Which of 8 crystals of space group Ama2 has a lattice parameter a of 5.1245 Å, within 0.0040 Å? To answer this, the lattice parameter a is computed for each candidate in turn, with EAM in LAMMPS 22 Jul 2025.

Known values of the mean atomic mass for all candidates are given in the table.

<table>
<tr><th>candidate</th><th>mean atomic mass (u)</th></tr>
<tr><td>TiW3</td><td>149.85</td></tr>
<tr><td>CoCuAg2</td><td>84.55</td></tr>
<tr><td>TaW2Mo</td><td>161.15</td></tr>
<tr><td>TaW</td><td>182.39</td></tr>
<tr><td>WMo</td><td>139.90</td></tr>
<tr><td>TaW3</td><td>183.12</td></tr>
<tr><td>Ta2PtW</td><td>185.20</td></tr>
<tr><td>W3Mo</td><td>161.87</td></tr>
</table>

The choice was guided by a trend found in earlier results for crystals of space group Ama2: where the mean atomic mass is higher, the lattice parameter a is mostly larger as well.

1. The first calculation, for CoCuAg2, yields a lattice parameter a of 4.4401 Å.
2. The value falls short of the target. The next candidate therefore has a higher mean atomic mass: TaW3, at 183.12 u, which gives 5.1745 Å.
3. A straight line through the last two results puts the target at a mean atomic mass of about 176.41 u. Of the remaining candidates, TaW comes nearest, with 182.39 u, and gives 5.1858 Å.
4. Contrary to the rule of thumb, TaW gives a value further from the target. The mean atomic mass is therefore not the sole factor, and the search goes on. Since the result is too high, W3Mo is chosen next for its lower mean atomic mass of 161.87 u. Its calculated value is 5.1250 Å.

Its value lies within the tolerance, and it is thus the crystal sought.